Which of the crystals of space group R-3 reaches the wanted density

The question here is which of 15 crystals of space group R-3 has a density of 3.55 g/cm³, within 0.10 g/cm³. The density is calculated for one candidate at a time with PET-MAD-S 1.6 in UPET. The mean atomic mass of every candidate is already known and is listed in the table below.

```
candidate	mean atomic mass (u)
CdSnO3	55.82
La2HfPbO6	75.95
SiGe3O8	31.16
PdSnH6	28.90
GaInO3	46.51
La2O3	65.16
La2MgBiO6	60.71
ZnGeO3	37.20
CaSnO3	41.36
RbAsF6	34.30
SrSnO3	50.87
PdSnBr6	88.07
La4Zr3O12	53.75
LiVO3	21.18
Na2MgC2O6	17.30
```

Earlier results for crystals of space group R-3 indicate that a higher mean atomic mass mostly goes with a higher density, and the workflow uses this to choose among the candidates. The first calculation, for SiGe3O8, yields 6.25 g/cm³. With the last result too high, Na2MgC2O6 is chosen next for its lower mean atomic mass of 17.30 u. Its calculation gives 2.78 g/cm³. A linear estimate based on the last two results points to a mean atomic mass of about 20.38 u, so LiVO3, whose mean atomic mass of 21.18 u is nearest among those left, is calculated next. It gives 3.62 g/cm³. The result matches the target of 3.55 g/cm³ within the tolerance, so the search stops with this crystal.